Search over biaxial strain in the (10-10) plane for a target minimum direct gap of SiO2 (P6_222)

This search looks for the biaxial strain in the (10-10) plane that gives SiO2 (P6_222) a minimum direct gap of 5.36 eV ± 0.02 eV. The runs are made with PBEsol in Quantum ESPRESSO. Before these calculations, all crystal structures had been relaxed with PBE. Runs are possible only at -3, -1.5, 0, +1.5 and +3 %.

The search begins at 0 %, which gives 5.67 eV.
The result lies above the target. The direction is not yet known from a single run. A second run at +1.5 % gives 5.54 eV.
Joined by a straight line, the last two runs reach the target at about +3.6 %. So the next run is at +3 %, the nearest setting available. It gives 5.35 eV.
This meets the target of 5.36 eV. The search took three runs.